Here is a search problem. For Sr2MgIrO6 (Fm-3m), at which biaxial strain in the (111) plane does the density come to 6.277 g/cm³ within 0.010 g/cm³? The runs use PBE in VASP 6.6.1. Only the settings -1, 0, +1 and +2 % are open to us, so we work with these.

Run one is at +1 % and yields 6.353 g/cm³. With the result too high, we use a piece of physics: stretching a crystal usually lowers its density. That puts the next setting at +2 %, and the calculation gives 6.272 g/cm³. This meets the target of 6.277 g/cm³ within the tolerance, which took two runs in all.